For CdTiO3 (R-3), we seek the pressure at which the minimum direct gap comes to 3.05 eV within 0.01 eV, using LDA calculations in CP2K 2026.2. Before these calculations, the geometries were relaxed with r2SCAN. Calculations are available only at 0, 2, 4, 6 and 8 GPa, so the answer must be chosen from these settings.

The search begins at 6 GPa with a value of 3.08 eV.

The value is above the target. As a single point gives no direction, the next run is at 8 GPa, which yields 3.11 eV.

A straight line through the two latest results gives about 4.0 GPa for the target. The nearest available setting, 4 GPa, yields 3.05 eV.

This meets the target of 3.05 eV within the tolerance, and no further runs are needed.